Here we search for a volume per atom of 33.1 Å³, within 0.9 Å³, among 12 crystals that contain germanium. Candidates are calculated one at a time with r2SCAN+D3(BJ) in the unnamed code.

The table below lists the mean atomic mass of each candidate, which is already known.

<table>
<tr><th>candidate</th><th>mean atomic mass (u)</th></tr>
<tr><td>InGeTe3 (P-31m)</td><td>114</td></tr>
<tr><td>WGe2 (I4/mmm)</td><td>110</td></tr>
<tr><td>In2CdGeO6 (P-6m2)</td><td>51</td></tr>
<tr><td>ZnGeO3 (R-3)</td><td>37</td></tr>
<tr><td>Ag2GeTeS2 (Imm2)</td><td>80</td></tr>
<tr><td>Si2GeO6 (C222)</td><td>25</td></tr>
<tr><td>Hf2SiGeO8 (I-4)</td><td>49</td></tr>
<tr><td>GeSbTe3 (R-3)</td><td>115</td></tr>
<tr><td>SiGe3O8 (P3m1)</td><td>31</td></tr>
<tr><td>MgGeO3 (Cmcm)</td><td>29</td></tr>
<tr><td>SiGeSnN4 (P2_1/m)</td><td>39</td></tr>
<tr><td>GaInGe2Te6 (P312)</td><td>110</td></tr>
</table>

To choose the next candidate, we use a trend seen in earlier results for crystals that contain germanium: those with a higher mean atomic mass mostly have a larger volume per atom. The first candidate is Si2GeO6, and its volume per atom comes out as 14.4 Å³. That is too low, so the next candidate should have a higher mean atomic mass: WGe2, with 110 u. It gives 14.8 Å³. We need a higher result, which points to a higher mean atomic mass. GeSbTe3, with 115 u, gives 32.7 Å³. This lies within the tolerance of the target, so we have found our crystal.